## A crystal with the chosen density among crystals that contain nickel

Goal: a density of 14.7 g/cm³, within 0.2 g/cm³, among 12 crystals that contain nickel. The density comes from LDA calculations in VASP, one candidate at a time.

Each candidate's mean atomic mass is already available and appears in the table below.

| candidate | structure | mean atomic mass (u) |
|---|---|---|
| TaNiSi | half-Heusler | 89.2 |
| MnCo2Ni2W3 | Fmm2 | 105.2 |
| NiRu3Si8 | Cmmm | 48.9 |
| NiSiAs | half-Heusler | 53.9 |
| NiRuSi | half-Heusler | 62.6 |
| TiIn2NiO6 | P-6m2 | 43.2 |
| CoNiOsSi6 | Imm2 | 52.9 |
| Al4Ni3Pt | Cmmm | 59.9 |
| NiB | Cmcm | 34.8 |
| NiSiC | half-Heusler | 32.9 |
| Fe4Ni | Fmmm | 56.4 |
| Fe3Ni4Pt | I4/mmm | 74.7 |

For crystals that contain nickel, those whose mean atomic mass is higher have mostly had a density that is higher as well, according to earlier results. That guides which candidate comes next. The first candidate is NiRu3Si8, and its density comes out as 5.7 g/cm³. The value falls short, so I move to MnCo2Ni2W3, where the mean atomic mass is higher (105.2 u). It gives 14.6 g/cm³. With this, the crystal that meets the target of 14.7 g/cm³ is found, and the search ends.